Strain along [100] under uniaxial stress and the volume per atom of Pt2MoSi3 (Pmc2_1)

The strain along [100] under uniaxial stress is sought at which the volume per atom of Pt2MoSi3 (Pmc2_1) comes to 14.79 Å³, to within 0.01 Å³. Runs use PBEsol with SIESTA 5.4.2. The entries for this crystal cover 0, +1, +2 and +3 % and no other settings.

Starting at 0 %, the run gives 14.63 Å³. The value so far is too low. Since stretching a crystal usually gives it more volume, the next run uses +1 %, which gives 14.68 Å³.

A linear estimate through the last two points gives about +3.2 %, so the next run is at +3 %. It yields 14.79 Å³. The result lies within the tolerance, and the search stops here.